# Searching among crystals that contain indium for a given effective hole mass

Using PBEsol in VASP 6.6.1, we calculate the effective hole mass of 12 crystals that contain indium one at a time until one reaches 1.547 mₑ, within 0.060 mₑ.

The following table gives the band gap of every candidate, as found in earlier calculations.

| candidate | band gap (eV) |
|---|---|
| Al3In3SbAs4P (Cm) | 0.638 |
| GaInSeS (Pmn2_1) | 0.884 |
| Al4GaIn5As6P4 (Pm) | 0.565 |
| GaIn5P6 (P31m) | 0.722 |
| In2IBr (C2/m) | 0.807 |
| AlInO3 (Imma) | 1.810 |
| GaInAsP (I2_12_12_1) | 0.376 |
| Al3In2BN6 (P1) | 2.261 |
| LiHf2InO6 (R3) | 3.992 |
| Al5InAs2P4 (P1) | 1.344 |
| LuScIn2N4 (P2/m) | 1.657 |
| AlGa2In3P6 (P31m) | 0.961 |

To decide which candidate to try, we rely on earlier results for crystals that contain indium, in which those with a larger band gap mostly also have a larger effective hole mass.

For the first candidate, In2IBr, the calculation gives 0.234 mₑ.

The value is too low. A larger band gap should help, so we take AlInO3, whose band gap is 1.810 eV, and obtain 1.579 mₑ.

The search is thus finished after two runs, since this crystal is the one we set out to find.